We look for the share of Pd replaced by Pt at which PdSe2 (Pa-3) has a formation energy of -0.295 eV/atom. A result within 0.003 eV/atom of this counts as a match. All runs use PBEsol in GPAW. We cannot choose any setting we like here. The only ones we can run are 0, 25, 50, 75 and 100 %.

To start, we run the calculation at 50 %. It gives -0.268 eV/atom. The value is above the target. With only one result, we do not yet know which direction lowers it, so we try 75 % next and get -0.254 eV/atom. A straight line through the last two runs reaches the target at about 2 %. The nearest setting available is 0 %, and it gives -0.295 eV/atom. This is within the tolerance, so we stop. In total the search needed three runs.